Using optB88-vdW in VASP 6.6.1, I searched for the biaxial strain in the (001) plane at which SrSe (rock salt) has a volume per atom of 29.38 Å³, within 0.09 Å³. The available runs are at -3.6, -2.4, -1.2 and 0 %, and computing at any other setting was not possible.

Starting at 0 %, the result is 30.70 Å³.

Given that stretching a crystal usually gives it more volume and that the result is too high, -1.2 % is next. That run returned 30.06 Å³.

A straight line through the last two runs reaches the target at about -2.5 %. The nearest available setting is -2.4 %, which gives 29.43 Å³.

That is within tolerance of the target, so the search stops here.